**Finding the pressure that gives SrSnS3 (Amm2) a target density**

I searched for the pressure at which the density of SrSnS3 (Amm2) comes to 4.16 g/cm³, with a tolerance of 0.02 g/cm³, running PBE in CP2K. My runs are limited to 0, 1.5, 3 and 4.5 GPa, with nothing in between.

At 0 GPa the first calculation gives 3.84 g/cm³.

The result so far is too low, and pressure raises the density. That points to 1.5 GPa, and the run there gave 3.96 g/cm³.

Linearly, the last two runs point to about 4.0 GPa. I used 4.5 GPa, the nearest available setting, which comes out at 4.16 g/cm³.

Since this is within the tolerance, I ended the search here.